Search for NiPt3Si4 (Pm): at what biaxial strain in the (100) plane is the volume per atom equal to 14.930 Å³, within 0.030 Å³? Each run is a PBE calculation in VASP. Runs are available only at 0, +1, +2 and +3 %.

The search starts at 0 %. The result is 14.596 Å³. The value so far is too low. Since stretching a crystal usually gives it more volume, the next setting is +1 %. It gives 14.766 Å³. A straight line through the last two runs reaches the target at about +2.0 %. The nearest setting available is +2 %. It gives 14.940 Å³. That is close enough to 14.930 Å³. Search done after three runs.